Goal: find the biaxial strain in the (100) plane that gives SnPb2Te2Se (Cm) a mean nearest-neighbour distance of 3.0641 Å, to within 0.0010 Å. Method: PBEsol in VASP 6.6.1. The available settings are -2.25, -1.5, -0.75 and 0 %. No other values can be run.

The first run is at 0 %. It gives 3.0864 Å.

The current result is too high. We know that stretching a crystal usually moves its atoms apart. So we move to -0.75 %. The result there is 3.0801 Å.

The last two runs define a straight line. It meets the target at roughly -2.65 %. At -2.25 %, the nearest setting, we get 3.0645 Å.

Close enough. The search stops after three runs.